The goal is the biaxial strain in the (001) plane that brings the mean nearest-neighbour distance of Al2GaBP4 (Pm) to 2.2404 Å, within 0.0010 Å. We calculate with GFN1-xTB in tblite. For this question, the data set offers runs at -2, -1, 0, +1 and +2 % and nowhere else.

Starting at +1 %, the calculation gives 2.2464 Å. So far the result is too high. Because stretching a crystal usually moves its atoms apart, the next run uses -1 % and obtains 2.2338 Å. Drawing a straight line through the last two results, we expect the target at about 0.0 %. The run at 0 %, the nearest option, yields 2.2402 Å. The result is close enough to the target, and no further run is needed.